Co (fcc): setting the maximum atomic spin moment by changing the share of Co replaced by Ru

For Co (fcc), the share of Co replaced by Ru is changed until the maximum atomic spin moment is 1.722 μB, within 0.007 μB. All runs are done with PBE in GPAW. Only the values 0, 3.7, 6.25 and 12.5 % can be sampled in the calculations.

We start at 0 %. The result is 1.643 μB. Run one used the outermost setting, and the value came out too low. The remaining settings are all on one side. The search moved to 3.7 %. This run gave 1.726 μB. The value is within the tolerance. No further runs are needed. The search took two runs.